This brief records a search among 11 crystals of space group C2/m that contain copper for a net spin moment per atom of 0.069 μB (tolerance 0.010 μB). Each candidate is calculated in turn with VASP at the PBEsol level.

The table below lists the density of states near the Fermi level of each candidate, taken from previous calculations.

| candidate | DOS within 0.2 eV of the Fermi level (states/eV per atom) |
|---|---|
| CoCu5 | 0.8 |
| Co5Cu | 1.0 |
| CoCu3 | 0.8 |
| CoCu4 | 0.7 |
| CuSnO3 | 0.3 |
| Al5FeCu4 | 0.4 |
| Mg3CuO4 | 0.4 |
| CoCuAu2 | 1.0 |
| Cr2CuS4 | 0.6 |
| Ni3Cu4 | 0.8 |
| CoCuAg2 | 0.9 |

Previous calculations on crystals of space group C2/m that contain copper show that a larger net spin moment per atom is mostly found together with a higher density of states near the Fermi level. The next candidate is chosen with this in mind.

The first result, for CoCu4, is 0.277 μB. The result is too high, so a crystal with a lower density of states near the Fermi level is taken next: Cr2CuS4, with a density of states near the Fermi level of 0.6 states/eV per atom. It gives 0.286 μB. Cr2CuS4 does not follow the expected trend: its result lies further from the target. This shows that density of states near the Fermi level is not all that counts. The search continues. Since the value exceeds the target, the next candidate has a lower density of states near the Fermi level. This is Al5FeCu4 (0.4 states/eV per atom), which yields 0.075 μB. Since the value is sufficiently close to the target of 0.069 μB, this is the crystal that was being looked for. The search required three runs.